Which of 16 sheets that contain sulfur has a band gap of 1.80 eV, within 0.05 eV? To find out, we calculate the band gap with revTPSS in VASP 6.6.1, one candidate at a time.

We can start from earlier results, which give the following values of mean nearest-neighbour distance for the candidates.

| candidate | mean nearest-neighbour distance (Å) |
|---|---|
| Pb8SeS7 | 2.70 |
| HfSeS | 2.58 |
| In2SeS | 2.60 |
| PtSeS | 2.44 |
| ZrSeS | 2.61 |
| WMoS4 | 2.40 |
| Cd2SeS | 2.69 |
| Ge2Bi2S5 | 2.72 |
| W2MoSe2S4 | 2.43 |
| W2MoTeSe2S3 | 2.46 |
| PbS | 2.68 |
| Pb2SeS | 2.74 |
| Ga2SeS | 2.40 |
| Pb8Se5S3 | 2.76 |
| W2MoTe2Se2S2 | 2.50 |
| W2MoTe3Se2S | 2.55 |

Earlier results for sheets that contain sulfur offer a useful guide: those with a larger mean nearest-neighbour distance mostly have a smaller band gap.

First up is W2MoTe3Se2S, and its band gap is 1.43 eV. That is too low, so the next pick has a smaller mean nearest-neighbour distance: W2MoTeSe2S3, at 2.46 Å. It gives 1.63 eV. Since the value falls short, we look for a smaller mean nearest-neighbour distance and choose W2MoSe2S4, with 2.43 Å. Its result is 1.78 eV. So this is the crystal we set out to find, and it took three runs to get there.